# Strain along [010] under uniaxial stress as a control on the density of WSiGe (Amm2)

The task is to find the strain along [010] under uniaxial stress at which WSiGe (Amm2) has a density of 10.74 g/cm³, to within 0.01 g/cm³. The calculations use PBE in GPAW 26.7.0. The calculations can be set up for the following settings and no others: -1, 0, +1 and +2 %.

The first run, at 0 %, gives 10.82 g/cm³.

The value so far is too high. Since stretching a crystal usually lowers its density, the next run uses +2 %. It gives 10.67 g/cm³.

The linear estimate from the last two runs is about +1.1 %. We use the closest setting, +1 %, and get 10.74 g/cm³.

This falls within the tolerance. The search is complete after three runs.

The table below lists all runs described above, in the order in which they were made.

| strain (%) | density (g/cm³) |
|---|---|
| 0 | 10.82 |
| 2 | 10.67 |
| 1 | 10.74 |